Search among single layers for a specified electron affinity

An electron affinity of 5.87 eV, to within 0.08 eV, is sought among 16 single layers. One candidate at a time is calculated with LDA in GPAW 26.7.0. The crystal structures were relaxed beforehand with r2SCAN.

Values of the band gap are available for all candidates from earlier calculations. They are set out in the following table.

| candidate | band gap (eV) |
|---|---|
| ScTeCl | 1.9 |
| Mo2TeSe2S | 1.3 |
| CdCl2 | 3.9 |
| HfTiS4 | 0.4 |
| WMoSe2S2 | 1.6 |
| Bi2Sb2Te4SeS | 0.6 |
| CdI2 | 2.5 |
| CdBr2 | 3.3 |
| Mo2TeS3 | 1.4 |
| MoTeSe | 1.1 |
| Pt3Te4S2 | 0.4 |
| VReTe4 | 0.6 |
| GaTe | 1.4 |
| ZrSeS | 0.7 |
| PbO | 2.6 |
| HfSnS4 | 0.2 |

The choice is guided by earlier results for single layers, in which the electron affinity is mostly smaller where the band gap is larger.

The first crystal calculated is HfSnS4, with an electron affinity of 6.52 eV.

The value exceeds the target. Next, MoTeSe is chosen for its larger band gap (1.1 eV), and 4.18 eV is obtained.

Too low a value calls for a smaller band gap, and HfTiS4, with 0.4 eV, is calculated next, yielding 5.88 eV.

This is the crystal that was sought, and the search ends after three runs.